Finding the pressure that gives ZrWO2 (P-6) the wanted volume per atom

Goal: the pressure that brings the volume per atom of ZrWO2 (P-6) to 11.88 Å³, within 0.02 Å³. Each run is a calculation with PBE in VASP 6.6.1. For reference, the settings that can be run are 0, 2, 4 and 8 GPa. Values in between cannot be computed directly.

Starting at 8 GPa, the calculation gives 11.69 Å³. The value so far is too low. Since pressure lowers the volume per atom, the next run moves to 2 GPa, which gives 11.99 Å³. A linear estimate from the last two points puts the target near 4.2 GPa. I run at 4 GPa, the closest setting, and get 11.89 Å³. With 11.89 Å³ at 4 GPa, the target of 11.88 Å³ is met. The search used three runs.